The task: find, among 8 single layers that contain sulfur, a crystal whose electron affinity is 6.129 eV within 0.070 eV. We run HSE06 in VASP, one candidate at a time. The crystal structures were relaxed beforehand with LDA, a different method from the one used here. Here is the band gap of each candidate, as found in earlier calculations.

```
candidate  band gap (eV)
ZrS2               1.886
Sn2Se3S            1.522
ZrSnSe2S2          0.000
HfS2               1.981
GePbS2             2.002
WMoS4              2.438
TiS2               0.468
Bi2S3              1.740
```

We can use what is known for single layers that contain sulfur. In earlier results, those with a larger band gap mostly had a smaller electron affinity, so that is how we pick.

1. The first candidate is ZrS2, and its electron affinity comes out as 5.003 eV.
2. That is too low, so the next pick has a smaller band gap: Sn2Se3S, at 1.522 eV. It gives 5.049 eV.
3. Too low, which points to a smaller band gap. TiS2, at 0.468 eV, gives 5.439 eV.
4. Too low. We move to a smaller band gap and take ZrSnSe2S2, with 0.000 eV, which gives 6.152 eV.

That is close enough to 6.129 eV. This crystal is the answer, and the search took four runs.